## The volume per atom of crystals of space group R-3c compared with a target value

A crystal with a volume per atom of 26.09 Å³, to within 0.60 Å³, is to be found among 10 crystals of space group R-3c. Each candidate is calculated in turn with PBE in VASP.

Below, the mean atomic mass, already known for every candidate, is listed.

```
candidate  mean atomic mass (u)
Be3Br2                       37
Se                           79
Zr3S2                        68
Cu                           64
Ga2As3                       73
Cd2P3                        64
Nb2Cl3                       58
LiZnF3                       26
Cd2O3                        55
In3Se2                      100
```

Among crystals of space group R-3c, a higher mean atomic mass has mostly been found together with a larger volume per atom in earlier results, and the selection was guided accordingly.

The calculation for the first candidate, LiZnF3, yields 11.23 Å³.

Since the value is too low, a candidate with a higher mean atomic mass is chosen. Ga2As3 (73 u) gives 23.11 Å³.

A straight line through the last two results puts the target at a mean atomic mass of about 85 u. Of the remaining candidates, Se comes closest with 79 u, and it gives 26.18 Å³.

The target of 26.09 Å³ is matched within the tolerance by this crystal, and the search was closed after three runs.